We searched for the biaxial strain in the (10-10) plane that brings the volume per atom of ZnO (wurtzite) to 11.61 Å³ within 0.02 Å³, using PET-OMAD-S in UPET 0.3.1. The calculations are limited to -3, -2, -1 and 0 %.

First result: 11.81 Å³, at 0 %. The value so far is too high. Since stretching a crystal usually gives it more volume, the next setting is −1 %, which gives 11.71 Å³. A linear estimate from the last two runs puts the target at about −2.0 %, so we run the closest setting, −2 %, and get 11.61 Å³. The target, 11.61 Å³, is met within tolerance, and the search ends.